The search here runs through 10 crystals that contain selenium, looking for a minimum direct gap of 2.46 eV within 0.09 eV. Each candidate is calculated in turn with LDA+SOC, using VASP.

Already on hand for all candidates is the mean atomic mass, given below.

| candidate | structure | mean atomic mass (u) |
|---|---|---|
| BaSe | rock salt | 108.15 |
| PbSe | rock salt | 143.09 |
| MgCdSe2 | P3m1 | 73.66 |
| MgBeSe2 | P3m1 | 47.81 |
| CdSe | zinc blende | 95.69 |
| MgZnSe2 | P3m1 | 61.91 |
| SrSe | rock salt | 83.30 |
| SnSe | rock salt | 98.84 |
| Li2Se | antifluorite | 30.95 |
| CaSe | rock salt | 59.52 |

Among crystals that contain selenium, a higher mean atomic mass has mostly gone together with a smaller minimum direct gap in earlier results, and that pattern guides the search. A calculation for SnSe opens the search and yields 0.21 eV. Since the value is below the target, Li2Se follows, its mean atomic mass of 30.95 u being lower. It returns 3.38 eV. The last two points suggest, along a straight line, a mean atomic mass near 50.65 u. Among those left, MgBeSe2 is closest at 47.81 u, and its result is 2.49 eV. This is the crystal the search was looking for, found after three runs.